## Finding the biaxial strain in the (001) plane that gives TiCoSb (half-Heusler) a target mean nearest-neighbour distance

Here we search for the biaxial strain in the (001) plane that brings the mean nearest-neighbour distance of TiCoSb (half-Heusler) to 2.5048 Å within 0.0010 Å, using LDA in Quantum ESPRESSO. Keep in mind that runs are possible only at 0, +0.8, +1.6 and +2.4 %.

We begin with 0 %, which gives 2.4964 Å. The value so far is too low. Since stretching a crystal usually moves its atoms apart, the next run uses +0.8 %, which gives 2.5053 Å.

This matches the target of 2.5048 Å within the tolerance, so the search stops after two runs. Interpolated between the runs, exactly 2.5048 Å corresponds to about +0.755 %.